Adjusting the density of NiSe2 (Pa-3) by varying the biaxial strain in the (111) plane

The question is at which biaxial strain in the (111) plane the density of NiSe2 (Pa-3) reaches 6.84 g/cm³, within 0.02 g/cm³. Calculations with PET-OMat-S in UPET 0.3.1 provide the answer. Calculations are available only at -3, -1.5, 0, +1.5 and +3 %, so the search is confined to these settings.

A first run at −3 % produces 7.06 g/cm³. Because stretching a crystal usually lowers its density, a result that is too high points to the side of the range where −1.5 % lies, and the run at that setting gave 6.95 g/cm³.

According to a linear estimate from the last two runs, the target lies near 0.0 %. At 0 %, the nearest setting available, the calculation yields 6.85 g/cm³. This lies within the tolerance, and the search ended there.